We seek the pressure at which RuGe (P2_13) has a volume per atom of 14.31 Å³. A deviation of 0.03 Å³ is accepted. The volume per atom is calculated with r2SCAN, using GPAW. The choice of setting is limited. A run can be made at 0, 2, 4 and 8 GPa only.

The first setting is 4 GPa. It gives 14.01 Å³.

So far the result is too low. It is known that pressure lowers the volume per atom. The search therefore moves to 0 GPa. The value there is 14.30 Å³.

This is within the tolerance. No further run is needed.